Target: a mean nearest-neighbour distance of 2.957 Å for Mg2Pb (antifluorite), with a tolerance of 0.007 Å. We vary the pressure and calculate each case with MS2 in GPAW. The available runs are at 0, 2, 4 and 8 GPa only.

At 2 GPa the result is 2.915 Å. We are too low at the moment. We know that pressure usually brings the atoms closer together. That points to 0 GPa, which gives 2.960 Å. The result matches 2.957 Å within the tolerance, which ends the search after two runs.